**The share of Zn replaced by Mg that gives ZnS (wurtzite) a chosen lattice parameter a**

At what share of Zn replaced by Mg does the lattice parameter a of ZnS (wurtzite) come to 4.0272 Å, within a tolerance of 0.0100 Å? Calculations with PBEsol in VASP 6.6.1 are used to find out. For this question the available runs cover 0, 16.7, 50, 83.3 and 100 % only.

The first run, at 16.7 %, gives 3.8226 Å. The value is too low so far, and with a single data point the direction is not yet known. The second run, at 83.3 %, comes out at 3.9833 Å. Still short of the target after a step in the right direction, the next run goes on to 100 % and gives 4.0253 Å. This meets the target of 4.0272 Å within the tolerance, and the search is complete.

All runs from the steps above are collected in the table below, kept in the order in which they were done.

| share replaced (%) | a (Å) |
|---|---|
| 16.7 | 3.8226 |
| 83.3 | 3.9833 |
| 100 | 4.0253 |